**Search among crystals that contain beryllium for a target minimum direct gap**

Which of 10 crystals that contain beryllium has a minimum direct gap of 1.092 eV, within 0.200 eV? The minimum direct gap is calculated with WC in FLEUR MaX-R8.1, one candidate at a time. Before these calculations, each structure was relaxed with r2SCAN.

For all candidates the mean atomic mass is known and listed below.

| candidate | structure | mean atomic mass (u) |
|---|---|---|
| Zn3BeS4 | P-43m | 41.7 |
| BeO | wurtzite | 12.5 |
| Be2SiSnP4 | I-4 | 36.1 |
| BeAl2C2 | P-3m1 | 17.4 |
| CaBe2P2 | P-3m1 | 24.0 |
| BeO | P4_2/mnm | 12.5 |
| Y2BeP2S | P-6m2 | 46.8 |
| BeCd3SeS3 | R3m | 65.2 |
| MgBe2P2 | P-3m1 | 20.9 |
| BeS | zinc blende | 20.5 |

The choice is guided by earlier results for crystals that contain beryllium: a higher mean atomic mass usually comes with a smaller minimum direct gap.

The search starts with BeAl2C2, which gives 2.946 eV. Too high. Next is a crystal with a higher mean atomic mass: Be2SiSnP4, at 36.1 u. It gives 1.202 eV. This is within the tolerance, and the search stops at this crystal after two runs.